This search looks for the biaxial strain in the (0001) plane at which the mean nearest-neighbour distance of Al2GaInO6 (R3) comes to 1.938 Å, within 0.002 Å. Each run uses PBE+D3 in SIESTA. Only the values 0, +1, +2 and +3 % can be sampled in the calculations.

At +2 %, the first run gives 1.949 Å. The value so far is too high. We know that stretching a crystal usually moves its atoms apart. The next run therefore used +1 %. It gave 1.938 Å. This meets the target of 1.938 Å within the tolerance. The search ends.